**Pressure required for a given volume per atom in AgSbSe2 (P3m1)**

At what pressure does the volume per atom of AgSbSe2 (P3m1) come to 26.412 Å³, within 0.200 Å³? Calculations with LDA in SIESTA 5.4.2 answer this. The runs are restricted to 0, 2, 4 and 6 GPa.

Initially, at 4 GPa, the value is 26.074 Å³.

The value so far is too low. Since pressure lowers the volume per atom, the next run uses 0 GPa, which gives 28.049 Å³.

The runs at 0 GPa and 4 GPa enclose the target, and 2 GPa, lying between them, gives 26.959 Å³.

The target of 26.412 Å³ lies between the results for the adjacent settings 2 GPa and 4 GPa, neither of which is within the tolerance. The search therefore ends without a match. The nearest result, 26.074 Å³, belongs to 4 GPa, and linear interpolation places the target at about 3.2 GPa.